The density of GaAlSb2 (P-4m2) should come to 4.697 g/cm³, within 0.007 g/cm³. The share of Ga replaced by In that achieves this is sought with PBE in CP2K 2026.2. Runs are possible only at 0, 33.3, 66.7 and 100 %.

Run one: 66.7 %, giving 4.747 g/cm³. That is too high. One run cannot show which way to go, so a second one follows at 0 %. It gives 4.647 g/cm³.

By a linear estimate, the target lies near 33 %. The next run uses the nearest setting, 33.3 %, and returns 4.701 g/cm³. Here the search ends, since the result is within the tolerance.